Among 13 crystals that contain germanium, we look for one with a volume per atom of 24.0 Å³, within 0.6 Å³. The volume per atom is calculated with LDA in GPAW for one candidate after another.

For every candidate the mean atomic mass is known beforehand, and we list it below.

```
candidate    structure  mean atomic mass (u)
Hf3Cu4Ge2        P-62m                 103.9
Sc2GeTe4         I-4m2                  96.1
Mo6Si2Ge         P-62m                  78.3
MnCoIrGe         F-43m                  94.7
RuMoGe           P-6m2                  89.9
LiAlGeO4           I-4                  24.4
ZrSiGe2           Pmm2                  66.1
Ge4Se3S         P4/mmm                  69.9
HfGeN2          P4/mmm                  69.8
Ni3PtSi3Ge          Pm                  66.0
SiGe7Sn4          P3m1                  84.3
Ge3Pb            P-4m2                 106.3
Sc2GeTe2Se2      I-4m2                  82.2
```

Earlier results for crystals that contain germanium show that those with a higher mean atomic mass mostly have a larger volume per atom. We use this to guide the choice.

First we calculate Sc2GeTe4 and find 27.0 Å³. Too high, then, and so the next candidate should have a lower mean atomic mass. We take SiGe7Sn4 (84.3 u) and find 25.5 Å³. A straight line through the last two results puts the target at a mean atomic mass of about 72.5 u. Among the crystals left, Ge4Se3S comes nearest, with 69.9 u, and it gives 20.3 Å³. The last two results, joined by a straight line, reach the target at a mean atomic mass of roughly 80.1 u. Mo6Si2Ge, with 78.3 u, is the nearest candidate left, and its result is 14.3 Å³. Here the rule of thumb fails: the result for Mo6Si2Ge moved away from the target. The mean atomic mass alone does not fix the outcome, and we keep searching. Since we are below the target, we choose a crystal with a higher mean atomic mass. Sc2GeTe2Se2, at 82.2 u, gives 24.4 Å³. That is close enough to the target of 24.0 Å³, so this crystal is our answer.